We calculate the effective electron mass of 13 crystals of four elements one by one with PBE in VASP until one reaches 0.310 mₑ within 0.020 mₑ.

For each candidate, the band gap is already known from earlier calculations:

```
candidate    structure  band gap (eV)
AlGa3In2P6          Pm            1.1
MgZn5Se3S3        P3m1            1.4
Al2Ga4As3P3       P3m1            0.8
Al4BiAs3O12        R3m            3.4
Y3Al2InN6         P3m1            1.2
Cd3BrCl3F2        Fmm2            2.3
Cs2GePbCl6      P4/mmm            1.4
Zn5Cd5Se8S2         Cm            0.6
ScZnInO4           R3m            1.7
SrSc2ZrO6          R32            3.1
CaZnPI             R3m            1.6
Ga6SbAs2P3          C2            0.5
SrSiGe2S5           Cm            0.9
```

For crystals of four elements, earlier results show that the effective electron mass mostly rises with the band gap, with a larger band gap giving a larger effective electron mass. This steers the search.

1. For SrSc2ZrO6, the first candidate, we get 0.702 mₑ.
2. We are above the target and move to a smaller band gap: Cd3BrCl3F2, at 2.3 eV, yields 0.316 mₑ.

The result identifies this crystal as the one sought, which completes the search.